### Searching crystals of space group Cm for a wanted band gap

We looked for a crystal with a band gap of 1.4 eV, give or take 0.1 eV, among 11 crystals of space group Cm. Candidates were calculated one by one with PBE in CP2K. These calculations start from structures that were relaxed with PBEsol beforehand. The table below gives the known mean atomic mass of each candidate.

\begin{tabular}{lr}
\hline
candidate & mean atomic mass (u) \\
\hline
Al2Ga4AsP5 & 47 \\
ZrHf2TiO8 & 52 \\
GaIn7Sb7As & 113 \\
NbVMn2O7 & 33 \\
CdPbSe2 & 119 \\
Pd2Pt2SiGe & 117 \\
Ga2In3Sb3As2 & 100 \\
Ga3AlAs4 & 67 \\
ScGa5N6 & 40 \\
Ta3NbV2AsP5 & 81 \\
In3Hg5O4 & 118 \\
\hline
\end{tabular}

The choice is guided by earlier results for crystals of space group Cm, where the band gap is mostly smaller when the mean atomic mass is higher.

We start with In3Hg5O4, which gives 0.0 eV.

Since that is too low, we pick Ga3AlAs4, whose mean atomic mass is lower at 67 u. Its result is 0.7 eV.

Too low. We move to a lower mean atomic mass and try Al2Ga4AsP5 (47 u), which gives 1.4 eV.

This crystal is the one we were after, and the search ends.